At which pressure does the minimum direct gap of ScGaSi2O7 (C2) reach 4.614 eV, within 0.020 eV? Calculations with PBEsol in VASP answer this. Calculations are available only at the following settings: 0, 5, 10 and 15 GPa.

A first run at 0 GPa yields 4.149 eV. Since the first run already sat at one end of the range of settings and its value was too low, the remaining candidates all lie on one side of it. Of these, 10 GPa comes next, and it gives 4.487 eV. If we draw a straight line through the last two results, it meets the target near 13.8 GPa. We run at 15 GPa, the closest setting available, and obtain 4.601 eV. The result lies within the tolerance, so no further runs are needed.